## AlBN2 (P-4m2): finding the biaxial strain in the (001) plane that gives a chosen density

We seek the biaxial strain in the (001) plane at which the density of AlBN2 (P-4m2) comes to 3.240 g/cm³, within 0.010 g/cm³. Each run is a calculation with PET-MAD-S 1.6 in UPET. Runs are possible at 0, +1.5, +3 and +4.5 % and at no other setting.

The search starts at 0 %, where the value is 3.400 g/cm³. The current value is too high. Since stretching a crystal usually lowers its density, the setting should move accordingly. The next run uses +3 %. Its value is 3.267 g/cm³.

The direction was right, but the step was too short. At +4.5 %, further along, the value is 3.206 g/cm³. The search ends without a setting that meets the tolerance. The target of 3.240 g/cm³ is bracketed by the results for +3 % and +4.5 %, which are neighbours. Of these, +3 % comes closest, with 3.267 g/cm³. Between the two results, a straight line meets the target near +3.7 %.

The following table gathers the runs just described. Their order is the order of execution.

```
strain (%)  density (g/cm³)
0                     3.400
3                     3.267
4.5                   3.206
```